# Finding a crystal with a given formation energy among crystals that contain indium

Among 11 crystals that contain indium, we looked for a formation energy of -0.7257 eV/atom, within 0.0500 eV/atom. The formation energy was computed with PBE in SIESTA 5.4.2 for one candidate at a time.

The table below lists the volume per atom of each candidate from earlier calculations.

| candidate | structure | volume per atom (Å³) |
|---|---|---|
| Ba2In2O5 | I4/mmm | 17.90 |
| RbSrInP2 | P-4m2 | 37.56 |
| YSc2InN4 | Pmm2 | 12.80 |
| AlIn6As5P2 | Cm | 28.15 |
| Y2InN3 | Immm | 14.37 |
| InAg7O4 | C2/m | 19.42 |
| GaInTe2 | I222 | 31.25 |
| InAlN2 | Pna2_1 | 13.18 |
| In4As3P | P-43m | 29.10 |
| InCd2O | Cmcm | 19.50 |
| ZnInNiSb | P3m1 | 19.77 |

We guided the choice by a trend seen in earlier results for crystals that contain indium. Those with a larger volume per atom mostly show a higher formation energy. The first calculation, for ZnInNiSb, gives -0.0701 eV/atom. The result exceeds the target. InAlN2, with its smaller volume per atom of 13.18 Å³, gives -0.7595 eV/atom. This is the crystal that was sought.